# Finding the strain along [001] under uniaxial stress that gives Pb7SeS6 (C2/m) a set volume per atom

We want the strain along [001] under uniaxial stress at which the volume per atom of Pb7SeS6 (C2/m) reaches 28.09 Å³, within 0.02 Å³. PBE calculations in CP2K 2026.2 answer this. We restrict the search to the settings we can compute, which are -1, 0, +1 and +2 %.

The first run, at 0 %, gives 27.93 Å³.

Here stretching a crystal usually gives it more volume. Our result is too low, so +1 % is the sensible next step. It yields 28.03 Å³.

Fit a straight line to the last two points. It predicts the target at about +1.6 %. At +2 %, the nearest setting, we obtain 28.13 Å³.

The search ends without a match. Results for +1 % and +2 % bracket the target of 28.09 Å³, but both miss the tolerance. We report +2 % as the closest, at 28.13 Å³. Linear interpolation puts the target near +1.6 %.